At what strain along [010] under uniaxial stress does the density of Ta3CN2 (Amm2) reach 13.62 g/cm³, within 0.01 g/cm³? We answer this with PET-OMat-S calculations in UPET 0.3.1. The settings open to us are limited to 0, +0.75, +1.5 and +2.25 %.

The first run, at 0 %, gives 13.72 g/cm³. The value so far is too high. Since stretching a crystal usually lowers its density, the next run uses +0.75 %, which gives 13.67 g/cm³. Linearly, the target should lie near +1.50 %. The closest setting available is +1.5 %, and it gives 13.62 g/cm³. That falls within the tolerance, which ends the search after three runs.

All runs are collected in the following table, in the order in which they were performed.

```
strain (%)  density (g/cm³)
0                     13.72
0.75                  13.67
1.5                   13.62
```